**A search over pressure for a target density in Si6Ge5C (P3m1)**

We want to find the pressure at which Si6Ge5C (P3m1) has a density of 3.780 g/cm³, to within 0.010 g/cm³. The calculations are done with MACE-MPA-0 in MACE. In this protocol, the allowed settings are fixed to 0, 2, 4 and 6 GPa. Intermediate settings cannot be run.

At 6 GPa, the first calculation gives 4.016 g/cm³. Known from physics: pressure raises the density. With the current value too high, the search moves to 2 GPa and obtains 3.864 g/cm³. A straight line through the two latest points gives about -0.2 GPa. We run the nearest available setting, 0 GPa, and get 3.774 g/cm³. This lies within the tolerance around the target of 3.780 g/cm³, so the search ends after three runs.